This search finds the share of O replaced by S that brings the mean nearest-neighbour distance of Mg3ZnO4 (Cmmm) to 2.1265 Å, with a tolerance of 0.0200 Å. All runs were done with BLYP+D3 in SIESTA. Only the settings 0, 25, 50 and 100 % can be used here, so any value in between has to be judged from these runs.

Starting at 100 %, we obtain 2.6072 Å. Starting from an extreme setting, the first result was too high. Settings on that side are exhausted by definition, so we move inward to 50 %. The result there is 2.2748 Å.

A straight line through the last two runs reaches the target at about 28 %. The nearest available setting is 25 %, which gives 2.1875 Å. Drawing a straight line through the last two results, the target falls at about 8 %. The nearest setting we can use is 0 %. It gives 2.1131 Å. This falls inside the tolerance, so no further runs are needed. In total the search took four runs.